Using MS2 in VASP, candidates from 9 crystals that contain barium are calculated in turn to find a band gap of 1.9 eV, within 0.1 eV. The crystal structures had been relaxed with PBE before these calculations. Candidates with their known mean atomic mass:

```
candidate             structure  mean atomic mass (u)
Ba2Sb2O5                 P2_1/c                 66.46
Ba5Si3                   I4/mcm                 96.36
Ba2TaBiO6                  Amm2                 76.06
Ba2As2O5                 P2_1/c                 56.06
Ba3Mg2Zr3Sb10              Amm2                108.44
BaZrO3         cubic perovskite                 55.31
BaPd2AsP                   P4mm                 91.21
BaTiAl2O6                   R32                 33.52
Ba2TiTaO6                P4/mmm                 59.95
```

Among crystals that contain barium, a higher mean atomic mass has mostly gone with a smaller band gap in earlier results, so that guides which candidate to try. The search begins with BaZrO3, whose band gap is 3.4 eV. That is too high, so the next candidate should have a higher mean atomic mass: BaPd2AsP, with 91.21 u, which gives 0.0 eV. The last two results give a linear estimate of about 71.15 u for the mean atomic mass. Among the remaining crystals Ba2Sb2O5 is closest, at 66.46 u. It gives 1.9 eV. This is the crystal sought, and the search ends.